One of 10 films that contain silicon is to be found whose ionisation energy is 4.504 eV, to within 0.100 eV. LDA calculations in GPAW treat one candidate at a time. Structures had been relaxed with PBE before these calculations. Earlier calculations give the band gap of each candidate:

| candidate | crystal structure | film | band gap (eV) |
|---|---|---|---|
| SiO2(001) | P4_12_12 | 10.6 Å | 3.56 |
| Si2N2O(010) | Cmc2_1 | 5.5 Å | 2.72 |
| CuSi2P3(11-20) | P3m1 | 3.8 Å | 0.82 |
| ZnSiN2(11-20) | P3m1 | 6.1 Å | 1.31 |
| Si3Pb2C5(100) | C2 | 15.0 Å | 0.91 |
| SiGe4Sn(11-20) | P3m1 | 4.1 Å, H-capped | 1.73 |
| SiS2(110) | – | 10 Å, S at the surface | 2.38 |
| SiSn(100) | Pmm2 | 14.9 Å, H-capped | 0.62 |
| SiGe(110) | zinc blende | 11.9 Å, H-capped | 0.92 |
| HfSiO4(110) | I4_1/amd | 4.7 Å | 3.71 |

Guide: among films that contain silicon, earlier results link a larger band gap with a higher ionisation energy in most cases. For CuSi2P3(11-20), the first candidate, the ionisation energy is 5.336 eV. The result is above the target. A smaller band gap is needed, so SiSn(100) (0.62 eV) comes next and gives 4.439 eV. This matches the target of 4.504 eV, so this crystal is the one sought. The search ends after two runs.